Using optB86b-vdW in VASP, we went through 13 crystals of space group R3 one candidate at a time, looking for one with a band gap of 3.47 eV, within 0.10 eV. Structural relaxation was carried out separately, with PBE, ahead of these calculations. For guidance we list the known mean atomic mass of each candidate:

| candidate | mean atomic mass (u) |
|---|---|
| HfZn2SnO6 | 52.4 |
| HfZn2GeO6 | 47.8 |
| HfZn2SiO6 | 43.3 |
| HfZn2PbO6 | 61.2 |
| Nb2Ag2Se3O3 | 68.6 |
| AlGa3O6 | 33.2 |
| AlBi3O6 | 75.0 |
| Li2HfWO6 | 47.2 |
| Sc3AlO6 | 25.8 |
| Na2Nb2Se3O3 | 51.7 |
| AlIn3O6 | 46.7 |
| Pd4Se5S3 | 76.4 |
| Li2TaNbO6 | 38.4 |

For crystals of space group R3, earlier results indicate that the band gap is mostly smaller where the mean atomic mass is higher. We rely on this when choosing candidates. Calculating HfZn2PbO6 first, we find a band gap of 1.45 eV. This is too low, so we turn to a crystal with a lower mean atomic mass: Li2TaNbO6, whose mean atomic mass is 38.4 u. It gives 3.50 eV. This is close enough to 3.47 eV to satisfy the tolerance, and we take this crystal as the result.